The task is to find, among 15 crystals of space group R3m, one with a minimum direct gap of 1.132 eV, give or take 0.090 eV. Candidates are calculated one by one with PBE in Quantum ESPRESSO. The formation energy of every candidate is known from earlier calculations and is listed here.

| candidate | formation energy (eV/atom) |
|---|---|
| Al3Ga2As4P | -0.444 |
| InBSbP | 0.115 |
| Al5In2Sb2As5 | -0.310 |
| Mg5Zn3O8 | -2.109 |
| K2TaNbO6 | -2.596 |
| ZrHfNi2Sn2 | -0.655 |
| ScAl2InN4 | -0.890 |
| Y2Sc2InN5 | -1.353 |
| Mg5Se2S3 | -1.350 |
| Zn3AlGaO6 | -1.830 |
| Zr3Ti2Pb5O15 | -2.401 |
| Li2ZrAlBO6 | -2.469 |
| CaMgTeSe | -1.400 |
| Al5In2As5P2 | -0.418 |
| B4SbAsP2 | -0.011 |

Previous results for crystals of space group R3m suggest a useful rule: where the formation energy is higher, the minimum direct gap is mostly smaller. The search makes use of this. For Li2ZrAlBO6, the first crystal calculated, the minimum direct gap is 3.086 eV. Since the value is above the target, a crystal with a higher formation energy comes next. Al5In2As5P2, whose formation energy is -0.418 eV/atom, yields 0.743 eV. Joining the last two results with a straight line gives a formation energy of about -0.759 eV/atom for the target, and among the remaining crystals ZrHfNi2Sn2 (-0.655 eV/atom) lies nearest. Its result is 0.912 eV. A straight line through the last two results puts the target at a formation energy of about -0.964 eV/atom. The nearest of the remaining candidates is ScAl2InN4, at -0.890 eV/atom, and it gives 2.455 eV. So the search stops short. Taken together with the rule that has guided it, the results so far place the wanted formation energy between -0.890 eV/atom and -0.655 eV/atom, and not one of the candidates left to try lies there. Of everything calculated, ZrHfNi2Sn2 came nearest, with 0.912 eV.